## Screening crystals of space group Imm2 for a target minimum direct gap

We screen 10 crystals of space group Imm2 for a minimum direct gap of 1.16 eV, within 0.05 eV, calculating one candidate after another with rSCAN in VASP. Before the calculations, each structure was relaxed with r2SCAN.

The mean atomic mass of each candidate is already known:

| candidate | mean atomic mass (u) |
|---|---|
| Al3SbAsP | 51 |
| GaB2N3 | 22 |
| Li2GeSe3 | 54 |
| Ga2BAs2P | 55 |
| B3SbAsP | 43 |
| Ga5As3P2 | 64 |
| YScGaN3 | 41 |
| Si4GeC5 | 25 |
| Ga3SbAsP | 73 |
| YScInN3 | 48 |

The choice is guided by earlier results for crystals of space group Imm2: where the mean atomic mass is higher, the minimum direct gap is mostly smaller. The first candidate is YScInN3, with a minimum direct gap of 1.97 eV. To lower the result, Ga5As3P2 is chosen for its higher mean atomic mass of 64 u. It gives 1.41 eV. A straight line through the last two points meets the target at a mean atomic mass of about 71 u, so Ga3SbAsP (73 u) is next. It gives 0.63 eV. No untried candidate has a mean atomic mass between 64 u and 73 u, the interval that the results and the search rule give for a target of 1.16 eV. The search therefore stops here. The nearest value was 1.41 eV, for Ga5As3P2.